**The pressure required for a target elastic constant C11 of ZnCO3 (R-3c)**

Calculations with PBEsol in VASP are used to find the pressure that brings the elastic constant C11 of ZnCO3 (R-3c) to 332 GPa, within 4 GPa. Calculations are available only at the following settings: 0, 2.5, 5 and 10 GPa.

The run at 2.5 GPa comes first and gives 278 GPa. A second run is needed to find the direction, since the value is too low. At 10 GPa it gives 335 GPa. With 335 GPa at 10 GPa, the target of 332 GPa is met after two runs. By interpolation, the setting for exactly 332 GPa is about 9.61 GPa.